Here it is shown how the thickness of a film with (11-20) faces can be found at which the surface energy of CdGeN2 (P3m1) equals 0.97 J/m² to within 0.01 J/m². Each run is a calculation with PBEsol in GPAW. For this question, the settings at which runs can be carried out are 4.9, 6.6, 8.2 and 9.9 Å, and no others.

First, the calculation is run at 6.6 Å, giving 0.77 J/m². Here the result lies too low. To find out which way to go, a second run is needed, and it is made at 4.9 Å. A value of 0.97 J/m² is obtained. This is within the tolerance, so the search is complete.